### Which pressure gives BaSe (rock salt) the wanted mean nearest-neighbour distance

This search finds the pressure that gives BaSe (rock salt) a mean nearest-neighbour distance of 3.242 Å, within 0.002 Å. Each run is a PBEsol calculation in Quantum ESPRESSO. The accessible settings are limited to 0, 0.5, 1 and 1.5 GPa.

Starting at 0.5 GPa, the value is 3.266 Å.

The current value is too high, and pressure usually brings the atoms closer together. This points to 1 GPa as the next setting. It gives 3.253 Å.

A straight line through the two latest results meets the target near 1.42 GPa, so the next run uses 1.5 GPa and gives 3.242 Å.

This meets the target: at 1.5 GPa, the value is 3.242 Å, after three runs.